# WO3 (ReO3 type): the pressure required for a specified volume per atom

Calculations with MS-B86bl in VASP were used to establish the pressure at which WO3 (ReO3 type) attained a volume per atom of 13.459 Å³, with a tolerance of 0.050 Å³. The grid of settings comprised 0, 5, 10 and 20 GPa only.

The first run, at 20 GPa, gave 13.032 Å³. The result was too low. It is known that pressure lowers the volume per atom. The search therefore moved to 5 GPa, and this run gave 13.716 Å³. According to a linear estimate based on the last two runs, the target lay at about 10.6 GPa. The next run was therefore made at 10 GPa, giving 13.467 Å³. This lay close enough to the target of 13.459 Å³, and the search stopped after three runs.